Task: find the biaxial strain in the (010) plane at which RhRu11 (Amm2) has an in-plane stress of 6.958 GPa ± 2.000 GPa, using PBEsol in the unnamed code. No setting other than -2.4, -1.2, +1.2 and +2.4 % can be run.

We start at +2.4 % and obtain 15.667 GPa. The current result is too high. Because more stretching needs more tensile stress, the step goes to -1.2 %. It gives -9.039 GPa.

A straight line through the last two runs reaches the target near +1.1 %. The nearest available setting is +1.2 %, which gives 8.261 GPa. The result is close enough to 6.958 GPa, and the search ends here.